Calculations at the SevenNet-0 level with SevenNet were used to find the strain along [001] under uniaxial stress for which the density of NbAl3 (I4/mmm) equals 4.434 g/cm³ to within 0.004 g/cm³. Only the settings 0, +1.2, +2.4 and +3.6 % could be sampled in the calculations.

The first calculation, performed at 0 %, yielded 4.493 g/cm³. The value obtained so far was too high. Since stretching a crystal usually lowers its density, the search moved to +2.4 %, which gave 4.436 g/cm³. The deviation from the target of 4.434 g/cm³ is smaller than the tolerance, and the search was stopped at this point.